At which pressure does the volume per atom of Al4C3 (R-3m) reach 10.965 Å³, within 0.050 Å³? To answer this I ran calculations with PBEsol in Quantum ESPRESSO 7.5. Runs are possible only at the following settings: 0, 4, 8, 12 and 16 GPa.

The starting point was 0 GPa, where the result was 11.476 Å³.

It is known that pressure lowers the volume per atom. As the value was too high, the next run used 4 GPa, and the result was 11.213 Å³.

The last two runs, joined by a straight line, suggest about 7.8 GPa. At 8 GPa, the nearest setting available, the result was 10.977 Å³.

With this result the target is met within the tolerance, after three runs.

For completeness, the table below gives every run, in the order in which it was carried out.

```json
[
  {"pressure (GPa)": 0, "volume per atom (Å³)": 11.476},
  {"pressure (GPa)": 4, "volume per atom (Å³)": 11.213},
  {"pressure (GPa)": 8, "volume per atom (Å³)": 10.977}
]
```